### Crystals that contain oxygen: selection by maximum instantaneous d-shell moment

The aim is to find, among 14 crystals that contain oxygen, one with a maximum instantaneous d-shell moment of 1.56 μB within 0.10 μB. Candidates are calculated one at a time with PBEsol+DMFT in w2dynamics. Structural relaxation had been carried out earlier with PBEsol, not with the method of these calculations. The calculations assume a paramagnet at 600 K. From earlier calculations, the candidates have the following values of maximum lasting d-shell moment.

| candidate | structure | max. lasting moment of a d shell (μB) |
|---|---|---|
| Mg2NbO3 | P-3m1 | 0.1 |
| LaNiPO | P4/nmm | 0.1 |
| Fe2Sb2O7 | C2/m | 3.9 |
| Ba2MnCu2Se2O2 | I4/mmm | 4.7 |
| Ba2CoCu2Se2O2 | I4/mmm | 2.6 |
| CaLa2MnO6 | R-3 | 3.0 |
| Gd2CuO4 | I4/mmm | 0.2 |
| ScCrO3 | R3c | 2.9 |
| LaMnPO | P4/nmm | 1.5 |
| CdCoO2 | P4/mmm | 2.9 |
| SrMnWO6 | P312 | 2.9 |
| NiO | R-3m | 1.9 |
| CrSbO3 | R3c | 2.9 |
| TiVO4 | I4_1md | 0.8 |

Within crystals that contain oxygen, earlier data show that crystals with a larger maximum lasting d-shell moment mostly also have a larger maximum instantaneous d-shell moment. This is used to direct the search.

For the first candidate, Ba2CoCu2Se2O2, the maximum instantaneous d-shell moment is found to be 2.70 μB.

The value lies above the target. The next candidate has a smaller maximum lasting d-shell moment: TiVO4, at 0.8 μB, which gives 1.57 μB.

This crystal fulfils the requirement. No further candidates are examined.